For InAs (zinc blende), which biaxial strain in the (110) plane gives a mean nearest-neighbour distance of 2.656 Å, within 0.001 Å? I find out by running r2SCAN calculations in the unnamed plane-wave code. You can choose among 0, +0.75, +1.5 and +2.25 %, since these are the settings at which runs can be done.

The first calculation is at 0 %. It gives 2.645 Å.

The value so far is too low. Since stretching a crystal usually moves its atoms apart, I know which side to search on, and I try +1.5 % next. It gives 2.656 Å. The target is met at +1.5 % with 2.656 Å, and I stop after two runs.